Goal: find which of 9 tellurium vacancies has a defect formation energy of 1.695 eV, within 0.040 eV. The defect formation energy is calculated for one candidate at a time with PBE+D3(BJ) in Quantum ESPRESSO 7.5.

From earlier calculations, maximum shift of a host atom for each candidate is as follows.

```
candidate    crystal structure                                                                defect  max. shift of a host atom (Å)
Te                      P3_121                                          Te vacancy, cell of 26 atoms                           0.22
GaIn3Te2Se2               P3m1                            Te vacancy (site 1 of 2), cell of 31 atoms                           0.38
PbBi4Te7                 P-3m1                            Te vacancy (site 3 of 4), cell of 35 atoms                           0.22
Bi5SbTe5Se                P3m1                            Te vacancy (site 1 of 5), cell of 35 atoms                           0.17
AlCuSb2Te5                P3m1                            Te vacancy (site 1 of 5), cell of 35 atoms                           0.19
Bi3SbTe6                   R3m                            Te vacancy (site 4 of 6), cell of 29 atoms                           0.24
BiSb3Te6                   R3m                            Te vacancy (site 6 of 6), cell of 29 atoms                           0.33
Ga2In2TeSe3               P3m1  Te vacancy, −3% biaxial strain in the (0001) plane, cell of 31 atoms                           0.36
BiSbTe3                   R-3m                           Te vacancy (next to 6 Sb), cell of 29 atoms                           0.13
```

For tellurium vacancies, earlier calculations found a lower defect formation energy mostly where the maximum shift of a host atom is larger. The next candidate is picked on that basis.

Starting with the Te vacancy in GaIn3Te2Se2: 1.625 eV. That is below the target, so the next candidate should have a smaller maximum shift of a host atom: the Te vacancy in Ga2In2TeSe3, whose maximum shift of a host atom is 0.36 Å. It gives 0.448 eV. For the Te vacancy in Ga2In2TeSe3 the value moved away from the target, against the rule of thumb. The maximum shift of a host atom alone does not decide, and the search continues. To raise the result, the next crystal has a smaller maximum shift of a host atom: the Te vacancy in Bi5SbTe5Se, at 0.17 Å. Its calculation gives 1.716 eV. The search ends here, with this crystal as the answer.